For NiAs (NiAs type), the pressure giving a density of states near the Fermi level of 0.50 states/eV per atom within 0.01 states/eV per atom is located with PBEsol calculations in the unnamed plane-wave code. Runs exist for 0, 5, 10 and 15 GPa and for no other setting.

We start at 0 GPa, which gives 0.57 states/eV per atom. The first run, at the limit of the available settings, gave too high a value. Only the settings on one side are left, and 5 GPa is tried next: 0.53 states/eV per atom. A straight line through the last two runs reaches the target at about 8.8 GPa. The nearest available setting, 10 GPa, gives 0.50 states/eV per atom. This lies within tolerance, so the search stops after three runs.